# Tuning the mean nearest-neighbour distance of W4Se5S3 (P3m1) by biaxial strain in the (0001) plane

This search determines the biaxial strain in the (0001) plane that brings the mean nearest-neighbour distance of W4Se5S3 (P3m1) to 2.471 Å, within 0.001 Å. Calculations use PBE+D3(BJ) and are performed in GPAW 26.7.0. Runs are available only at the following settings: -2, -1, 0, +1 and +2 %.

At 0 %, the calculated value is 2.482 Å. As stretching a crystal usually moves its atoms apart, a value that is too high indicates on which side to continue. The next run uses -2 % and yields 2.471 Å. This is within the tolerance, and the search ends.